## Finding the biaxial strain in the (0001) plane that gives W4SeS7 (P3m1) the strain normal to the plane we want

Which biaxial strain in the (0001) plane gives W4SeS7 (P3m1) a strain normal to the plane of 0.17 %, to within 0.03 %? We find out by calculating with PET-MAD-S 1.6+D3(BJ) in UPET 0.3.1. The settings we can actually compute are -1, -0.5, +0.5 and +1 %, and that is the full list.

At +0.5 %, our first calculation gives −0.16 %. Right now we are too low. Here the physics helps: a crystal that is stretched in a plane usually gets thinner across it. That points us to −0.5 %, which gives 0.18 %. That falls inside the tolerance around the target, and we are done after two runs. Interpolating between our runs, exactly 0.17 % lies at about −0.471 %.